This section finds the biaxial strain in the (001) plane that gives AgP2 (P2_1/c) a density of 5.029 g/cm³, within 0.008 g/cm³. All runs used PET-MAD-S 1.6 as implemented in UPET 0.3.1. Only -2, -1, 0, +1 and +2 % are available as settings for the runs.

Starting at 0 %, we obtain 4.951 g/cm³. It is known that stretching a crystal usually lowers its density. The result so far was too low, so the next setting was -2 %. This gave 5.029 g/cm³. The target was 5.029 g/cm³, and this result is within the tolerance. The search ended after two runs.